The biaxial strain in the (0001) plane at which the effective hole mass of Pd3P2S8 (P-3m1) reaches 1.176 mₑ, within 0.004 mₑ, is sought here by calculations with PBE+D3(BJ) in VASP. The settings considered here are restricted to -1.5, -1, -0.5 and 0 %.

An initial run is made at 0 % and results in 1.225 mₑ. The first calculation used the setting at one end of the range and gave a value above the target. The search was accordingly restricted to the remaining side, where -1 % yielded 1.173 mₑ. This lies within the tolerance, and the search was concluded after two runs. Exactly 1.176 mₑ is estimated, by interpolation between the runs, to lie at about -0.942 %.